It is to be found which of 8 crystals of space group R-3m reaches a mean nearest-neighbour distance of 2.2147 Å to within 0.0090 Å. For this, AM05 calculations in VASP are run on one candidate at a time. For all candidates, the mean atomic mass is known in advance. The values are given in the following table.

| candidate | mean atomic mass (u) |
|---|---|
| Zn2GaIn3O8 | 48.1 |
| ScInN2 | 46.9 |
| AlCuO2 | 30.6 |
| Sc3GaN4 | 32.6 |
| Sc3AlN4 | 27.2 |
| TaNbC2 | 74.5 |
| Sc3InN4 | 38.2 |
| ZrSn3Te8 | 122.3 |

The selection is guided by a trend seen in earlier results for crystals of space group R-3m: where the mean atomic mass is higher, the mean nearest-neighbour distance is mostly larger as well.

A first calculation was made for Zn2GaIn3O8, giving 2.0440 Å.

The value is too low. The search moves to a higher mean atomic mass. For TaNbC2, with 74.5 u, the result is 2.2168 Å.

With this result, the crystal sought is identified, and the search is stopped.